**Selection from films with (11-20) faces by surface energy**

To find which of 9 films with (11-20) faces reaches a surface energy of 1.46 J/m² within 0.05 J/m², the surface energy is calculated for one candidate after another with PBEsol in GPAW. The table lists the mean nearest-neighbour distance of every candidate, taken from earlier calculations.

```
candidate        crystal structure    film  mean nearest-neighbour distance (Å)
HgTe(11-20)               wurtzite   9.2 Å                                 2.76
YB2(11-20)                  P6/mmm  11.5 Å                                 2.06
In2Bi(11-20)                 P-6m2   8.1 Å                                 3.12
GaAuTeSe(11-20)                R3m   6.4 Å                                 2.47
TaInSe2(11-20)               P-6m2   5.1 Å                                 2.64
Ga3AlAs4(11-20)               P3m1   8.0 Å                                 2.44
Ga3SbAs2(11-20)               P3m1   8.2 Å                                 2.48
SnPbTeS(11-20)                 R3m   6.5 Å                                 2.72
LiInAsCl(11-20)                R3m   6.3 Å                                 2.46
```

In earlier results for films with (11-20) faces, the surface energy is mostly lower when the mean nearest-neighbour distance is larger. This is used to choose the next candidate.

For LiInAsCl(11-20), the first candidate, the surface energy comes out as 0.46 J/m².

The value is below the target, so YB2(11-20) comes next. Its mean nearest-neighbour distance, 2.06 Å, is smaller, and its result is 2.27 J/m².

This is too high, so the next candidate has a larger mean nearest-neighbour distance: Ga3AlAs4(11-20), with 2.44 Å. It gives 0.63 J/m².

The search ended without a match. The wanted crystal should have a mean nearest-neighbour distance between 2.06 Å and 2.44 Å. None of the untried candidates lies in this interval. Closest: YB2(11-20), with 2.27 J/m².